### Dependence of the longitudinal speed of sound of NaCl (rock salt) on share of Cl replaced by Br

Calculations with PBEsol in Quantum ESPRESSO 7.5 locate the share of Cl replaced by Br that brings the longitudinal speed of sound of NaCl (rock salt) to 3.6 km/s, within 0.1 km/s. The computed data cover only the settings 0, 25, 50, 75 and 100 %.

Initially, at 100 %, the value is 3.4 km/s. With the first run at the end of the range already too low, the remaining candidates lie on one side. Of these, 50 % comes next and gives 3.9 km/s. By a straight line through the two latest runs, the target lies at about 80 %, so 75 % is next, giving 3.6 km/s. As this lies within the tolerance, no further runs are needed. The search took three runs.